Task: determine the pressure for which the band gap of ZnPbS2 (R-3m) equals 0.514 eV to within 0.010 eV, using HSE06 calculations in VASP. All structures were first relaxed using PBE. We may carry out runs at 0, 2, 4 and 6 GPa and at no intermediate or additional settings.

The first run, at 0 GPa, gives 0.773 eV. The first run, at the outermost setting, gave a value that is too high. With that, the search can only move in one direction. Next comes 2 GPa, with a result of 0.685 eV. Linearly, the target would lie at about 5.9 GPa. The closest setting available is 6 GPa. It gives 0.519 eV. That is close enough to the target, so we stop here.